A search of lead-doped crystals for a chosen maximum gap near the Fermi level

Which of 14 lead-doped crystals comes to a maximum gap near the Fermi level of 0.264 eV, give or take 0.050 eV? To find out, r2SCAN calculations in the unnamed code are run for one candidate at a time. Values of the distance to the site's neighbours from earlier calculations are available for all candidates and are shown below.

<table>
<tr><th>candidate</th><th>crystal structure</th><th>defect</th><th>mean distance to neighbours (Å)</th></tr>
<tr><td>KY2CuS4</td><td>Cmcm</td><td>Pb-doped, cell of 32 atoms</td><td>2.67</td></tr>
<tr><td>BaAu2SnS4</td><td>C222_1</td><td>Pb-doped, cell of 32 atoms</td><td>2.57</td></tr>
<tr><td>ScGaIn2O6</td><td>R3</td><td>Pb-doped, cell of 40 atoms</td><td>2.30</td></tr>
<tr><td>Sc2O3</td><td>C2/m</td><td>Pb-doped, cell of 30 atoms</td><td>2.32</td></tr>
<tr><td>Bi2TeO2</td><td>I4/mmm</td><td>Pb-doped, cell of 25 atoms</td><td>2.51</td></tr>
<tr><td>GeSn4Te5</td><td>I4</td><td>Pb-doped, cell of 40 atoms</td><td>3.19</td></tr>
<tr><td>LiTaO3</td><td>R3c</td><td>Pb-doped, cell of 40 atoms</td><td>2.14</td></tr>
<tr><td>Al4Ga3AsP6</td><td>R3m</td><td>Pb-doped, cell of 42 atoms</td><td>2.68</td></tr>
<tr><td>Zn2AlCuS4</td><td>I-42m</td><td>Pb-doped, cell of 40 atoms</td><td>2.66</td></tr>
<tr><td>CdAg2GeTe2Se2</td><td>C2</td><td>Pb-doped, cell of 32 atoms</td><td>3.01</td></tr>
<tr><td>HgS</td><td>zinc blende</td><td>Pb-doped, cell of 32 atoms</td><td>2.81</td></tr>
<tr><td>SrSc2O4</td><td>Cmcm</td><td>Pb-doped, cell of 42 atoms</td><td>2.33</td></tr>
<tr><td>AlGa2P3</td><td>P3m1</td><td>Pb-doped, cell of 36 atoms</td><td>2.66</td></tr>
<tr><td>Al2Ga2As3P</td><td>P-4m2</td><td>Pb-doped, +0.5% biaxial strain in the (001) plane, cell of 32 atoms</td><td>2.73</td></tr>
</table>

Earlier results for lead-doped crystals point to a tendency for the maximum gap near the Fermi level to be smaller when the distance to the site's neighbours is larger, and the search makes use of this.

The calculation for Pb-doped Sc2O3, the first candidate, yields a maximum gap near the Fermi level of 1.553 eV.

To bring the result down, a crystal with a larger distance to the site's neighbours is needed, and Pb-doped HgS, with a distance to the site's neighbours of 2.81 Å, gives 0.448 eV.

A straight line through the last two results puts the target at a distance to the site's neighbours of about 2.89 Å. Of the candidates left, Pb-doped CdAg2GeTe2Se2 comes nearest, at 3.01 Å, and gives 0.293 eV.

This result lies within the tolerance, and the crystal is the one sought.